This brief seeks the thickness of a film with (110) faces that brings the mean nearest-neighbour distance of Rh (fcc) to 2.595 Å within 0.005 Å, using SevenNet-0 in SevenNet 0.13.0. The choice of setting is confined to 4, 5.3, 6.7 and 8 Å.

The search starts at 6.7 Å, which gives 2.583 Å.

The result falls short of the target. To find the direction, a second run is made at 4 Å, which gives 2.494 Å.

That moved away from the target. Going the other way, to 8 Å, gives 2.597 Å.

The result is close enough to the target, and no further runs are needed.